Finding a wanted density among crystals that contain arsenic

I have 8 crystals that contain arsenic to choose from and want one with a density of 5.439 g/cm³, within 0.040 g/cm³. The density is calculated with r2SCAN in VASP 6.6.1, candidate by candidate. The table below gives the mean atomic mass of each candidate, which is known in advance.

```
candidate           mean atomic mass (u)
In2AsP (Pm)                         83.9
Y4As2O3 (P-6m2)                     61.5
CuSiAsS (R3m)                       49.7
YScAl2As4 (I4/mmm)                  60.9
Ga4Sb2AsP (P3m1)                    78.5
Ga2In2SbAs3 (Cm)                    89.5
Ag3AsS3 (R3c)                       70.7
Al2GaAs3 (I-4m2)                    58.1
```

Among crystals that contain arsenic, a higher mean atomic mass mostly goes with a higher density, as earlier results show. This tells me which candidate to try. I start with CuSiAsS, whose density comes out as 4.338 g/cm³. The result lies below the target. Next I take In2AsP, with a higher mean atomic mass of 83.9 u, and obtain 5.147 g/cm³. To bring the value up, I go to a crystal with a higher mean atomic mass: Ga2In2SbAs3 (89.5 u). It gives 5.454 g/cm³. So this is the crystal the search was after, and I stop here.